Among 10 crystals of space group R-3m, we look for an effective hole mass of 0.651 mₑ within 0.050 mₑ. Candidates are run one after another with PBE in FLEUR. Before these calculations, the crystal structures were relaxed with PBEsol. Known values of the minimum direct gap, taken from earlier calculations, are given for all candidates in the table.

| candidate | minimum direct gap (eV) |
|---|---|
| YTlS2 | 2.39 |
| CsLuS2 | 2.69 |
| SrMgF4 | 6.46 |
| Mg6As3P | 0.81 |
| MgO | 4.14 |
| SrMgSe2 | 2.36 |
| KLuS2 | 3.09 |
| LiSbTe2 | 0.76 |
| Mg3Zn2O5 | 2.47 |
| ZnSiN2 | 2.87 |

Among crystals of space group R-3m, a larger minimum direct gap has mostly gone with a larger effective hole mass in earlier results, and the search uses this as a guide.

First up is YTlS2: 0.317 mₑ.

The value lies below the target. Next is ZnSiN2, whose minimum direct gap of 2.87 eV is larger, and it gives 0.677 mₑ.

That matches the target of 0.651 mₑ, and the search among crystals stops here.